Target: an in-plane stress of −0.65 GPa for Ba4Bi3 (I-43d), within 0.06 GPa, to be reached by adjusting the biaxial strain in the (111) plane. Runs use PBEsol in VASP 6.6.1. Possible settings: -1.5, -0.75, +0.75 and +1.5 % only.

At +0.75 % the result is 0.31 GPa. Next run: −1.5 %, chosen because the value is too high and more stretching needs more tensile stress. It gives −0.67 GPa. This is within the tolerance, so the search ends.